rSCAN calculations in GPAW are used to find the pressure that gives AlRh (CsCl type) a volume per atom of 12.968 Å³. A result within 0.030 Å³ counts as a match. Runs are available only at 0, 3, 6 and 12 GPa.

First run: 13.320 Å³ at 0 GPa. A value that is too high calls for a change of setting. It is known that pressure lowers the volume per atom. This points to 3 GPa. With 3 GPa, the value is 13.135 Å³. The next setting comes from a straight line through the last two runs, which gives about 5.7 GPa. The nearest available choice is 6 GPa. The run there gives 12.963 Å³. This is within the tolerance of the target. The search ends.